**ZnS (zinc blende): reaching a target phonon-limited electron mobility at 300 K by varying the shear strain between [001] and [110]**

Target: a phonon-limited electron mobility at 300 K of 445 cm²/(V s) for ZnS (zinc blende), within 1 cm²/(V s). The shear strain between [001] and [110] is varied. Runs use PBEsol in Quantum ESPRESSO. The mobility also draws on other calculations: HSE06 bands from VASP, and GGA electron–phonon couplings from Quantum ESPRESSO. Runs are available only at 0, +2.25, +4.5 and +6.75 %.

At 0 %, the first run gives 459 cm²/(V s).

Since the first value was too high and came from an end setting, the search can only move one way. It moves to +4.5 %, which gives 451 cm²/(V s).

A straight line through the last two runs reaches the target at about +7.9 %. The nearest setting available is +6.75 %. It gives 445 cm²/(V s).

This meets the target of 445 cm²/(V s). No further runs.